Mg2ZnO3 (I4/mmm): adjusting the biaxial strain in the (001) plane to obtain a set phonon-limited electron mobility at 300 K

The question was at which biaxial strain in the (001) plane Mg2ZnO3 (I4/mmm) would have a phonon-limited electron mobility at 300 K of 215.1 cm²/(V s), to within 3.0 cm²/(V s). Calculations with PBEsol in Quantum ESPRESSO were used to answer it. For the mobility, the bands were fitted to HSE06 in VASP, and the electron–phonon couplings come from a GGA in Quantum ESPRESSO. For this question, the available settings were 0, +0.75, +1.5 and +2.25 %, and each run used one of these values.

A first run was made at +0.75 %. It gave 252.6 cm²/(V s).

The value was above the target. Since one run could not show the direction, a second run was made at +1.5 %, which gave 233.7 cm²/(V s).

A straight line through the last two runs reached the target at about +2.24 %. The nearest available setting was +2.25 %, which gave 213.3 cm²/(V s).

As this was close enough to 215.1 cm²/(V s), the search was finished.